## The biaxial strain in the (0001) plane at which GaInO3 (R32) has the wanted mean nearest-neighbour distance

I looked for the biaxial strain in the (0001) plane at which the mean nearest-neighbour distance of GaInO3 (R32) hits 2.0497 Å (tolerance 0.0020 Å), using PBEsol in VASP 6.6.1. Runs are only available at -2, -1, 0, +1 and +2 %.

The first run, at 0 %, gives 2.0311 Å. So far the result is too low. Because stretching a crystal usually moves its atoms apart, the setting moves to +1 %, which gives 2.0400 Å. A linear estimate from the last two runs points to about +2.1 %, so I ran the nearest setting, +2 %: 2.0493 Å. This is within the tolerance, and the search is done.

The table lists every run from above in the order it was made.

```
strain (%),mean nearest-neighbour distance (Å)
0,2.0311
1,2.0400
2,2.0493
```